At which strain along [0001] under uniaxial stress does the uniaxial stress of Ga5SbAs4 (R3m) come to −2.81 GPa, within 0.30 GPa? This is determined here with PBEsol calculations carried out in VASP 6.6.1. It should be kept in mind that the runs are restricted to the settings -2.4, -1.2, +1.2 and +2.4 %.

Starting at +2.4 %, the calculation returns 2.83 GPa. So far the value is too high. Since more stretching needs more tensile stress, the next setting should lie on the side that corrects this, and +1.2 % was chosen. It gave 1.44 GPa. A straight line through the last two results reaches the target at about −2.5 %. The nearest available setting is −2.4 %, which gives −2.91 GPa. This is within the tolerance, and the search ends here after three runs.